Band gap of Li3BrCl2 (Immm) and the share of Li replaced by Na required for a given value

Which share of Li replaced by Na gives Li3BrCl2 (Immm) a band gap of 5.149 eV, to a tolerance of 0.050 eV? Runs with PBEsol in VASP settle the question. Runs can be performed only at 0, 16.7, 50, 83.3 and 100 %.

A first run at 50 % gives 4.795 eV. The result lies below the target. To learn which way to go, a second calculation is made at 83.3 %, giving 4.500 eV. Linear estimation from the last two runs suggests 10 %. Taking the nearest available setting, 16.7 %, one obtains 5.140 eV. That result lies within the tolerance, and the search is complete.